At which share of Ba replaced by Sr does the density of BaO (rock salt) reach 5.9 g/cm³, within 0.1 g/cm³? We answer this with PBEsol calculations in VASP. Runs are possible only at 0, 25, 50, 75 and 100 %.

A first calculation at 75 % yields 5.4 g/cm³. This is too low. One run does not show which way to go, so a second run is made at 50 %. It gives 5.6 g/cm³.

The direction was right, the step too short. We continue to 25 % and get 5.9 g/cm³. This is within the tolerance, so the search ends.